# Finding a target effective hole mass among crystals of four elements

This search looks for a crystal with an effective hole mass of 0.256 mₑ, within 0.060 mₑ, among 9 crystals of four elements. Each candidate in turn gets an r2SCAN calculation in VASP 6.6.1.

Earlier calculations give the minimum direct gap of each candidate, as listed below.

| candidate | structure | minimum direct gap (eV) |
|---|---|---|
| CsRbTl2Cl6 | F-43m | 1.8 |
| AlIn2AsP2 | Cm | 1.4 |
| AgHgBiS3 | Cc | 1.6 |
| Cs2MgPbBr6 | P4/mmm | 2.5 |
| ScGa2BN4 | P3m1 | 2.9 |
| Na6SbAsO8 | P23 | 3.3 |
| K2TaNbO6 | C2 | 4.3 |
| KAs4BrO6 | P6/mmm | 3.8 |
| Ga4InSb4P | I-4 | 0.5 |

The search draws on earlier results for crystals of four elements, which show that a larger minimum direct gap mostly comes with a larger effective hole mass.

First, we calculate KAs4BrO6 and obtain 1.083 mₑ. This is too high, so the next candidate has a smaller minimum direct gap: ScGa2BN4, at 2.9 eV. It gives 0.805 mₑ. We next calculate AlIn2AsP2, whose minimum direct gap of 1.4 eV lies nearest to the estimate of about 1.1 eV from a straight line through the last two results. It gives 0.221 mₑ. That identifies the crystal in question, which ends the search after three runs.